The question is at which biaxial strain in the (0001) plane the density of InAlN2 (P3m1) reaches 5.69 g/cm³, within 0.01 g/cm³. I answer it with LDA calculations in CP2K. The settings open to me are -1.5, -0.75, 0, +0.75 and +1.5 %. Nothing in between can be run.

The first run, at +0.75 %, gives 5.51 g/cm³.

Status: the value is too low. From physics, stretching a crystal usually lowers its density. I therefore ran 0 % next, which returned 5.57 g/cm³.

The straight line through the last two results meets the target at about -1.50 %. At -1.5 %, the closest setting, the result is 5.69 g/cm³.

That is within tolerance, so I stopped there.